For ZrSnSe2S2 (P3m1), the density depends on the biaxial strain in the (0001) plane. The aim is to find the setting that gives 4.824 g/cm³ within a tolerance of 0.020 g/cm³, and r2SCAN+D3(BJ) calculations in VASP 6.6.1 are used for this. It is assumed that runs are possible at -2.4, -1.2, 0, +1.2 and +2.4 % and at no other settings.

A first run is made at 0 %, and a value of 4.916 g/cm³ is obtained. It is known that stretching a crystal usually lowers its density. With the current value too high, the setting is therefore moved to +1.2 %, and 4.836 g/cm³ is obtained. The target of 4.824 g/cm³ is thus met within the tolerance, and the search is complete after two runs.